**Finding the biaxial strain in its plane that gives ScAlCl6 (single layer) a chosen ionisation energy**

The goal is the biaxial strain in its plane at which ScAlCl6 (single layer) has an ionisation energy of 8.146 eV, to within 0.009 eV. Each run uses LDA in CP2K 2026.2. Calculations can be done for 0, +0.75, +1.5 and +3 % and for no other setting.

We start at +3 % and get 8.241 eV. The value from the first run is too high. That run used an extreme setting, so every remaining setting lies on one side. We try +0.75 % next and get 8.130 eV. The results at +0.75 % and +3 % bracket the target. Next is +1.5 %, which lies between them. It gives 8.175 eV. The search ends without a match. The target, 8.146 eV, lies between the results for +0.75 % and +1.5 %, and both miss the tolerance. Closest: +0.75 %, giving 8.130 eV. Linear interpolation puts the target near +1.02 %.